The aim is to find the pressure at which SrZnOsO4 (I4mm) has a density of 7.783 g/cm³ within 0.030 g/cm³, using PBEsol calculations in the unnamed plane-wave code. Runs are available only at 0, 1.5, 3 and 6 GPa.

We begin at 0 GPa and obtain 7.546 g/cm³. The current value is too low, and pressure raises the density. This points to 1.5 GPa as the next setting. It gives 7.622 g/cm³. A straight line through the last two runs reaches the target at about 4.7 GPa. The nearest available setting, 6 GPa, gives 7.835 g/cm³. The results at 1.5 GPa and 6 GPa lie on either side of the target. The run at 3 GPa in between gives 7.695 g/cm³. Neither 3 GPa nor 6 GPa gives a result within the tolerance, although the target of 7.783 g/cm³ falls between them. These are neighbouring settings, so no other choice remains. The closest result is 7.835 g/cm³, for 6 GPa, and a straight line between the two points reaches the target at about 4.9 GPa.

The following table gives every run in the sequence in which it was carried out.

| pressure (GPa) | density (g/cm³) |
|---|---|
| 0 | 7.546 |
| 1.5 | 7.622 |
| 6 | 7.835 |
| 3 | 7.695 |